Crystals that contain lead with a chosen Young's modulus

Which of these 9 crystals that contain lead has a Young's modulus of 18.62 GPa, within 3.00 GPa? Each candidate is calculated in turn, with MACE-MPA-0 in MACE.

The table lists the mean nearest-neighbour distance of each candidate. The values come from earlier calculations.

| candidate | structure | mean nearest-neighbour distance (Å) |
|---|---|---|
| Pb6SeS5 | P2/m | 3.01 |
| Sn3Pb4Te7 | C2/m | 3.23 |
| TiNbPb2O6 | Pmm2 | 2.04 |
| RbPbBr3 | cubic perovskite | 3.24 |
| SrNbCrPbO6 | F-43m | 2.18 |
| HfSi3PbO9 | P-6c2 | 1.74 |
| YPbPTe | P4/mmm | 3.07 |
| GeSnPb5C5 | Cm | 2.30 |
| SnPb5Se2S4 | Cmmm | 2.99 |

In crystals that contain lead, the Young's modulus is mostly lower where the mean nearest-neighbour distance is larger. Earlier results show this, and we use it to choose. Start with Sn3Pb4Te7. Result: 51.62 GPa. Since the result is too high, the next candidate has a larger mean nearest-neighbour distance. This is RbPbBr3, with 3.24 Å. Its result: 18.88 GPa. This crystal matches the target 18.62 GPa. The search stops after two runs.